## Search for a given mean nearest-neighbour distance among crystals that contain aluminium

Which of 15 crystals that contain aluminium has a mean nearest-neighbour distance of 2.65 Å, within a tolerance of 0.03 Å? To answer this, the mean nearest-neighbour distance is computed for each candidate in turn with PBE in the unnamed plane-wave code. The candidates and their known values of the mean atomic mass are presented in the following table.

| candidate | structure | mean atomic mass (u) |
|---|---|---|
| ScAlO3 | C2/c | 24 |
| Al2B3P2N3 | Cm | 19 |
| Al2In4SbAs3P2 | P1 | 77 |
| Al4SbAs3 | Pmm2 | 57 |
| AlIn5Sb4AsN | Pm | 98 |
| YAl2N3 | P3m1 | 31 |
| LaAl2BiO6 | P-3m1 | 50 |
| AlGa4In3As8 | P3m1 | 78 |
| Sc3AlN4 | C2/m | 27 |
| AlAuTe2 | R-3m | 120 |
| Sc6AlN7 | C2/m | 28 |
| Al3Ga2BN6 | Cm | 26 |
| TiNbAl2Ru4 | R-3m | 75 |
| LuAl7Au3 | R-3c | 87 |
| Al2SnPbO6 | P4/mmm | 48 |

The choice of candidates rests on earlier findings for crystals that contain aluminium, according to which their mean atomic masses and mean nearest-neighbour distances mostly increase together. The first candidate is Sc3AlN4, and its mean nearest-neighbour distance comes out at 2.18 Å. As the result is too low, TiNbAl2Ru4 is chosen next, its mean atomic mass of 75 u being higher. It produces 2.64 Å. With this value the search is complete, as this crystal meets the requirement.